## Strain along [010] under uniaxial stress as a route to a target transverse strain in Ti2S3O (Amm2)

At which strain along [010] under uniaxial stress does the transverse strain of Ti2S3O (Amm2) reach −0.11 %, within 0.03 %? Calculations with PET-OMat-S in UPET answer this. Runs could be performed at -1.6, -0.8, +0.8 and +1.6 % and at no other settings.

The first run, at −1.6 %, gives 0.28 %. The value so far was too high. Since a crystal that is stretched in one direction usually shrinks across it, the next run moved to +0.8 %, which gave −0.12 %. The result falls within the tolerance, which concluded the search. Interpolating between the runs places the exact value of −0.11 % at about +0.740 %.